The surface energy should be 1.5 J/m², within 0.1 J/m². Candidates: 13 films with (11-20) faces, calculated in turn with PBE in VASP.

Each candidate's mean nearest-neighbour distance is already known from earlier calculations, as listed below.

```
candidate           crystal structure    film  mean nearest-neighbour distance (Å)
Cu(11-20)                         hcp   5.1 Å                               2.4796
Al3SbAs2(11-20)                  P3m1   8.3 Å                               2.4987
Al2SbAs(11-20)                    R3m   8.5 Å                               2.5217
Re(11-20)                         hcp   6.9 Å                               2.5776
Ge2SnTe2Se(11-20)                P3m1   8.4 Å                               2.7445
Pb2SeS(11-20)                    R-3m   6.5 Å                               2.9402
SrSb2O6(11-20)                  P-31m  10.7 Å                               2.0377
AgAu(11-20)                   WC type   5.8 Å                               2.7754
Mg2Zn2HgTe5(11-20)                R3m   4.5 Å                               2.6683
TiMoC(11-20)                     P3m1   4.5 Å                               2.0408
Al3PtIr(11-20)                   P3m1   4.2 Å                               2.4959
Ga2InSb2P(11-20)                 P3m1   8.7 Å                               2.5611
InN(11-20)                   wurtzite   7.1 Å                               2.1229
```

In earlier results for films with (11-20) faces, mean nearest-neighbour distance and surface energy mostly move in opposite directions: a larger mean nearest-neighbour distance goes with a lower surface energy. The next candidate is chosen on that basis.

TiMoC(11-20) is calculated first and gives 2.9 J/m².

Too high, so a crystal with a larger mean nearest-neighbour distance is next: Al3PtIr(11-20) (mean nearest-neighbour distance 2.4959 Å). It gives 1.6 J/m².

The result is close enough to 1.5 J/m², and the search ends with this crystal.